### Mean nearest-neighbour distance of Ti5Al2C3 (R-3m) as a function of biaxial strain in the (0001) plane

We look for the biaxial strain in the (0001) plane at which Ti5Al2C3 (R-3m) has a mean nearest-neighbour distance of 2.2477 Å. A deviation of up to 0.0010 Å is accepted. Each run is a MACE-MPA-0 calculation with MACE. The list of possible settings is fixed: -3, -2, -1 and 0 %. Runs at other settings are not possible.

At 0 %, the first calculation gives 2.2554 Å.

So far the result is too high. From physics, stretching a crystal usually moves its atoms apart. The next setting is chosen on the side this points to. -2 % gives 2.2389 Å.

A straight line through the last two points hits the target near -0.9 %. Running at -1 %, the closest setting, gives 2.2470 Å.

The result falls within the tolerance. The search is done, with three runs in total.